The task: find, among 11 crystals of space group P3m1, a crystal whose longitudinal speed of sound comes within 0.2 km/s of 8.0 km/s. UPET 0.3.1 computes one candidate after the other with PET-OMAD-S+D3(BJ).

Earlier calculations already give the mean nearest-neighbour distance of each candidate, listed below.

| candidate | mean nearest-neighbour distance (Å) |
|---|---|
| Mg6TeSe3S2 | 2.5050 |
| ZnCdSe2 | 2.4659 |
| ZnSiN2 | 1.7725 |
| Mg4SiSn3N8 | 1.9318 |
| AlGeP | 2.3516 |
| Ga3AlN4 | 1.9144 |
| AlGaInP3 | 2.3657 |
| AlGaPN | 2.0434 |
| Ga2InSb3 | 2.6425 |
| Zn3Te2Se | 2.5142 |
| AlIn2Sb3 | 2.7081 |

Earlier data on crystals of space group P3m1 suggest that the mean nearest-neighbour distance and the longitudinal speed of sound move apart: a larger mean nearest-neighbour distance mostly comes with a lower longitudinal speed of sound. The choice of candidates follows this.

The first candidate is Ga3AlN4, and its longitudinal speed of sound comes out at 7.7 km/s. To raise the value, we try ZnSiN2, with a mean nearest-neighbour distance of 1.7725 Å, which is smaller. It returns 8.0 km/s. With that, the search finds its crystal and ends.